The target is a mean nearest-neighbour distance of 2.1361 Å for WN (P6_3/mmc), within 0.0010 Å, and the variable to adjust is the biaxial strain in the (0001) plane. Each run was a calculation with PBEsol in VASP. Only a fixed set of settings was available for the calculations, namely -4.5, -3, -1.5 and 0 %, so the answer has to be one of these.

I started at 0 %, which gives 2.1618 Å.
It is known that stretching a crystal usually moves its atoms apart. As the result up to this point was too high, this pointed towards -1.5 %, which gave 2.1520 Å.
The last two runs, joined by a straight line, point to about -3.9 %. At -4.5 %, the closest setting to that, the value is 2.1362 Å.
The result is within the tolerance of the target, so the search finished after three runs.

For reference, every run is summarised in the following table in the order it was performed.

\begin{tabular}{lr}
\hline
strain (\%) & mean nearest-neighbour distance (Å) \\
\hline
0 & 2.1618 \\
-1.5 & 2.1520 \\
-4.5 & 2.1362 \\
\hline
\end{tabular}